Selecting among crystals of space group Fm-3m by heat capacity at 300 K

The aim here is to find which of 11 crystals of space group Fm-3m has a heat capacity at 300 K of 22.81 J/(K·mol of atoms) within 0.09 J/(K·mol of atoms), calculating the heat capacity at 300 K with PBEsol in VASP for one candidate at a time.

For each candidate, the mean nearest-neighbour distance is already known from previous calculations and is shown below.

| candidate | mean nearest-neighbour distance (Å) |
|---|---|
| NbV3 | 2.6378 |
| Li3Au | 2.6892 |
| Ca2RuH6 | 1.8861 |
| Cu6AuPd | 2.6055 |
| Cs2InAgBr6 | 2.9348 |
| V3Cr | 2.5258 |
| Pd6SnPb | 2.8331 |
| Rb2NaRhF6 | 2.2116 |
| VMo3 | 2.6740 |
| NaTl2RhF6 | 2.2098 |
| CrMo3 | 2.6523 |

Among crystals of space group Fm-3m, a larger mean nearest-neighbour distance has mostly gone along with a higher heat capacity at 300 K in earlier results, which served as a guide in this search.

Starting with Li3Au, the calculation yields 23.15 J/(K·mol of atoms). Being too high, the result leads to VMo3, a candidate with a smaller mean nearest-neighbour distance of 2.6740 Å. Its calculation gives 23.32 J/(K·mol of atoms). Contrary to the rule of thumb, VMo3 takes the value further from the target, which shows that the mean nearest-neighbour distance does not decide everything, and the search continues. Being too high, the result leads to NbV3, a candidate with a smaller mean nearest-neighbour distance of 2.6378 Å. Its calculation gives 24.81 J/(K·mol of atoms). That NbV3 moves the result away from the target shows that the mean nearest-neighbour distance is not the only factor at work, and the search carries on. Since the result lies above the target, the next candidate has a smaller mean nearest-neighbour distance. It is V3Cr, at 2.5258 Å, and it gives 23.83 J/(K·mol of atoms). To bring the value down, the search moves to a smaller mean nearest-neighbour distance and takes Rb2NaRhF6 (2.2116 Å), which gives 22.75 J/(K·mol of atoms). That matches 22.81 J/(K·mol of atoms) within the tolerance, so this crystal is the one being looked for.